**Which crystal fits? A target band gap among crystals of space group Pm**

There are 9 crystals of space group Pm to choose from. We look for one with a band gap of 0.62 eV, within 0.08 eV. The band gap is calculated with LDA in GPAW, one candidate at a time. The atomic positions and cells had already been relaxed with PBE. The table below lists the candidates with their known mean atomic mass.

<table>
<tr><th>candidate</th><th>mean atomic mass (u)</th></tr>
<tr><td>Ga3In3SbAs5</td><td>87.50</td></tr>
<tr><td>In3BiAsP</td><td>109.89</td></tr>
<tr><td>TaPt4MoSi6</td><td>102.14</td></tr>
<tr><td>NbBiTe5</td><td>134.27</td></tr>
<tr><td>CeYZn2Cu2P4</td><td>61.08</td></tr>
<tr><td>Sn2Pb2Te2SeS</td><td>127.26</td></tr>
<tr><td>Al3InN4</td><td>31.47</td></tr>
<tr><td>Si2GeN4</td><td>26.40</td></tr>
<tr><td>B4Sb2AsP</td><td>49.08</td></tr>
</table>

The choice is guided by earlier results for crystals of space group Pm. In those, the mean atomic mass and the band gap mostly move in opposite directions. A higher mean atomic mass therefore points to a smaller band gap.

We start with TaPt4MoSi6. The result is 0.00 eV. The result is below the target. The next candidate should have a lower mean atomic mass. We take Ga3In3SbAs5, whose mean atomic mass is 87.50 u. It gives 0.00 eV. This is too low. So we pick a crystal with a lower mean atomic mass: B4Sb2AsP, with 49.08 u. It gives 0.57 eV. The tolerance is met. We have found the crystal we were looking for.